Which of 11 films with (10-10) faces that contain carbon has a density of states near the Fermi level of 0.370 states/eV per atom, within 0.020 states/eV per atom? We compute the density of states near the Fermi level one candidate at a time with PBEsol in VASP.

The mean nearest-neighbour distance of each candidate is known from earlier calculations and listed below.

```
candidate       crystal structure                    film  mean nearest-neighbour distance (Å)
LiC6(10-10)                P6/mmm                   3.7 Å                               1.4663
Ti2CN(10-10)                 R-3m                   3.5 Å                               1.9816
HfTiC2(10-10)                R-3m                   5.5 Å                               2.0374
ZrHf2C3(10-10)              P-3m1                   5.7 Å                               2.1272
Hf2TaC3(10-10)              P-3m1                  11.1 Å                               2.1676
Mo3AsC2(10-10)                  –  8 Å, As at the surface                               2.1912
Si2C(10-10)                 P-3m1                  11.1 Å                               1.8878
TaNb2C3(10-10)              P-3m1                   8.2 Å                               2.0825
Ta2GaC(10-10)                   –  8 Å, Ga at the surface                               2.2757
MoC(10-10)                      –   8 Å, C at the surface                               2.1212
Hf2TiC3(10-10)              P-3m1                   8.3 Å                               2.1225
```

The choice is guided by earlier results for films with (10-10) faces that contain carbon: where the mean nearest-neighbour distance is larger, the density of states near the Fermi level is mostly higher.

1. The search begins with Mo3AsC2(10-10), at 0.725 states/eV per atom.
2. Since the value is too high, we pick Si2C(10-10) with its smaller mean nearest-neighbour distance (1.8878 Å) and obtain 0.218 states/eV per atom.
3. A linear estimate from the last two results points to a mean nearest-neighbour distance near 1.9788 Å, so we take Ti2CN(10-10) (1.9816 Å), the nearest remaining, and get 0.375 states/eV per atom.

That is within tolerance. This crystal is the one looked for, and the search ends.